The aim is to find the biaxial strain in the (001) plane for which Rb2BrCl (P4/mmm) has a density of 3.27 g/cm³, to within 0.01 g/cm³. Calculations with PBE, carried out in VASP, serve this purpose. Only the settings -1.5, 0, +1.5 and +3 % are accessible to calculation.

At 0 %, the first run produces a value of 3.45 g/cm³. It is known that stretching a crystal usually lowers its density. As the value at this stage is too high, the search proceeds to +3 %, which gives 3.27 g/cm³. This agrees with the target within the tolerance, so no further calculation is required.